**Selection of a crystal with a chosen minimum direct gap from crystals that contain zirconium**

The goal is a crystal with a minimum direct gap of 2.60 eV, within 0.20 eV, from among 13 crystals that contain zirconium. Each candidate is computed separately using PBEsol in GPAW. Earlier calculations provide the following formation energy for the candidates.

```
candidate	structure	formation energy (eV/atom)
Zr2SiGeO8	Pm	-2.7488
ZrGeO4	Pmma	-2.5442
Zr2TiGeO8	C2/m	-2.8849
Zr2HfSnO8	Pmm2	-3.0456
ZrPbSeO2	P4/mmm	-1.8749
CaZrCo2O6	R32	-2.0883
ZrMn2SnO6	R3	-2.0335
Ba3Zr2TiO9	P4/mmm	-3.3043
Ba2ZrTiO6	Fm-3m	-3.2859
ZrHfSi2O8	Imm2	-2.9479
Y2ZrHfO7	Cm	-3.5127
Zr3HfSe8	Pm	-1.3006
ZrSi3O8	R3m	-2.8255
```

The choice is guided by earlier results for crystals that contain zirconium. In these, a higher formation energy mostly accompanies a smaller minimum direct gap.

The first candidate is Zr2SiGeO8. Its minimum direct gap comes out as 2.31 eV. To raise the value, a candidate with a lower formation energy is taken: Zr2TiGeO8, at -2.8849 eV/atom. The result is 1.47 eV. Contrary to the expected tendency, Zr2TiGeO8 lies further from the target than before. The formation energy alone does not decide the outcome, and the search goes on. Since the value is too low, the search moves to a lower formation energy. Y2ZrHfO7, with -3.5127 eV/atom, gives 4.48 eV. By a linear estimate from the last two results, the target corresponds to a formation energy near -3.1206 eV/atom. Zr2HfSnO8, with -3.0456 eV/atom, is the closest remaining candidate and gives 2.59 eV. The result matches the target of 2.60 eV within the tolerance. This crystal is the one looked for.